### Target minimum direct gap within a set of crystals that contain lead

Using WC in Quantum ESPRESSO 7.5, we calculate the minimum direct gap of 8 crystals that contain lead one by one until one reaches 0.7 eV within 0.1 eV. The crystal structures were relaxed beforehand with PBEsol.

The mean atomic mass of each candidate is already known:

\begin{tabular}{lr}
\hline
candidate & mean atomic mass (u) \\
\hline
HfTiPb2O6 (Pmm2) & 73.7 \\
Ba2PbSb2 (Cmc2\_1) & 145.1 \\
Ba2PbBi2 (Cmc2\_1) & 180.0 \\
BaTi2PbO6 (Fm-3m) & 53.6 \\
Ba2PbAs2 (Cmc2\_1) & 126.3 \\
Li8PbO6 (R-3) & 23.9 \\
HfTiSnPbO6 (F-43m) & 64.8 \\
HfSnPb2O6 (Amm2) & 80.8 \\
\hline
\end{tabular}

The choice is guided by earlier results for crystals that contain lead: there, a higher mean atomic mass mostly means a smaller minimum direct gap.

Starting with Li8PbO6, we obtain a minimum direct gap of 2.6 eV. Too high. We move to a higher mean atomic mass and take Ba2PbAs2 (126.3 u), which gives 0.5 eV. Too low. We move to a lower mean atomic mass and take HfSnPb2O6 (80.8 u), which gives 2.3 eV. The search has ended without a match. The results so far and the search rule put the wanted mean atomic mass between 80.8 u and 126.3 u, but no untried candidate falls in that range. The closest result came from Ba2PbAs2, with 0.5 eV.